## Locating the share of In replaced by Ga that gives InN (zinc blende) a chosen Poisson's ratio

This brief seeks the share of In replaced by Ga that brings the Poisson's ratio of InN (zinc blende) to 0.2839 within 0.0030, using SevenNet-l3i5 in SevenNet. The available settings are limited to 0, 25, 50, 75 and 100 %.

The search starts at 50 %, which gives 0.3055. The value is too high. With only one run the direction is unknown, so a second run follows at 100 %, giving 0.2820. That meets the target of 0.2839 within the tolerance, and the search stops after two runs. Between the runs, exactly 0.2839 corresponds to about 96.0 % by interpolation.